Among 12 crystals that contain titanium, I looked for one with a minimum direct gap of 2.999 eV (within 0.100 eV), calculating the candidates one after another with r2SCAN in VASP. Earlier calculations already give the formation energy for every candidate, as listed here:

| candidate | structure | formation energy (eV/atom) |
|---|---|---|
| TiSn3S8 | R-3m | −0.701 |
| TiGe | zinc blende | 0.347 |
| Ba3HfTiO7 | I4mm | −3.488 |
| Zr2Ti2SeS7 | Cm | −1.608 |
| ZrHf2TiO8 | Cmmm | −3.704 |
| HfTiO4 | P-4m2 | −3.504 |
| HfTiPb2O6 | P4/mmm | −2.683 |
| BaMgHfTiO6 | F-43m | −3.180 |
| TiGeO4 | P321 | −2.473 |
| Sr3ZrTi2O9 | P4/mmm | −3.508 |
| Ti2SiGeO8 | I-4 | −2.767 |
| Ti2GePbO6 | P4mm | −2.491 |

In earlier results for crystals that contain titanium, those with a higher formation energy have mostly had a smaller minimum direct gap, and this guides the choice here.

1. Ti2GePbO6 was calculated first and gives a minimum direct gap of 2.721 eV.
2. The value falls short, so the next choice is Ti2SiGeO8, whose formation energy of −2.767 eV/atom is lower. Its result is 2.982 eV.

This is the one we were after, which ends the search after two runs.